Which of 16 crystals that contain tungsten has a minimum direct gap of 0.94 eV, within 0.03 eV? We compute the minimum direct gap one candidate at a time with LDA in FLEUR. Structures were relaxed beforehand with rVV10.

Each candidate with its known mean atomic mass:

\begin{tabular}{lrr}
\hline
candidate & structure & mean atomic mass (u) \\
\hline
W3MoSe2S6 & P3m1 & 83 \\
WMoSe4 & P-6m2 & 99 \\
WSe2 & R3m & 114 \\
WMoTe4 & P-3m1 & 132 \\
WO2 & P6\_3/mmc & 72 \\
WSe2 & P6\_3/mmc & 114 \\
WS2 & R3m & 83 \\
WTe2 & R3m & 146 \\
WMoTe3S & P3m1 & 116 \\
WTeSe & P-3m1 & 130 \\
WMoSe4 & P-3m1 & 99 \\
WMoTe4 & P-6m2 & 132 \\
WTeSe & P6\_3mc & 130 \\
WS2 & P6\_3/mmc & 83 \\
WMo3S8 & P-6m2 & 61 \\
WTe2 & P6\_3/mmc & 146 \\
\hline
\end{tabular}

Among crystals that contain tungsten, a higher mean atomic mass has mostly gone with a smaller minimum direct gap in earlier results. The choice follows this.

We start with WMoTe3S, which gives 0.64 eV.

Since the value is too low, we pick W3MoSe2S6 with its lower mean atomic mass (83 u) and obtain 0.95 eV.

The search ends with W3MoSe2S6: 0.95 eV, after two runs.